For SnPb3Se2S2 (Pmmm), the question is which strain along [100] under uniaxial stress gives a density of 6.94 g/cm³ within 0.01 g/cm³. It is answered with revPBE calculations, run in the unnamed plane-wave code. The choice is limited to -3, -2, -1 and 0 %, since these are the only settings at which runs can be made.

The search starts at 0 %, with a result of 6.92 g/cm³. It is known that stretching a crystal usually lowers its density. As the value obtained so far is too low, the search moves to -1 %, and the result there is 6.95 g/cm³. The target of 6.94 g/cm³ is met at -1 %, with a value of 6.95 g/cm³, after two runs. Interpolated between the runs, the setting that gives exactly 6.94 g/cm³ is close to -0.67 %.